Tuning the lattice parameter c of La3NbO7 (Cmcm) by share of La replaced by Y

Using SevenNet with SevenNet-0+D3(BJ), we change the share of La replaced by Y for La3NbO7 (Cmcm) until its lattice parameter c lies within 0.010 Å of 7.559 Å. Calculations are limited to the settings 0, 33.3, 66.7, 83.3 and 100 %.

Starting point: 66.7 %, giving 7.617 Å. The result is above the target, and the direction to move is not yet known. A run at 100 % gives 7.505 Å. A straight line through the last two results points to roughly 84 %. We take 83.3 %, the nearest setting available, and get 7.558 Å. That meets the target 7.559 Å within the tolerance. Search complete after three runs.